Step by step: reaching a chosen density in Y2Sc3N5 (C2/m) by changing the biaxial strain in the (001) plane

At which biaxial strain in the (001) plane does the density of Y2Sc3N5 (C2/m) reach 5.06 g/cm³, within 0.01 g/cm³? We answer this with calculations using PBE in VASP 6.6.1. Runs are available at -1.5, -0.75, 0, +0.75 and +1.5 % and at no other settings.

To begin, we try 0 %. The result is 4.95 g/cm³. The value so far is too low. We know that stretching a crystal usually lowers its density, so the next setting to try is -0.75 %. It gives 5.01 g/cm³.

Drawing a straight line through the last two results, we expect the target near -1.38 %. We run at -1.5 %, the closest setting we can use, and get 5.06 g/cm³. This is within the tolerance of the target, so the search ends here after three runs.